# Finding the pressure at which CdSe (wurtzite) reaches a given lattice parameter c

I looked for the pressure at which the lattice parameter c of CdSe (wurtzite) comes to 6.889 Å, within 0.005 Å, using LDA in CP2K 2026.2. Settings other than 0, 1, 2 and 3 GPa cannot be run.

The first run, at 0 GPa, gives 6.989 Å. The value so far is too high. Since pressure usually shortens the lattice parameters, the next run was 2 GPa, which gave 6.919 Å. Drawing a straight line through the last two results puts the target near 2.9 GPa. I ran the nearest setting, 3 GPa, and got 6.889 Å. That is within the tolerance of the target, so the search ends here.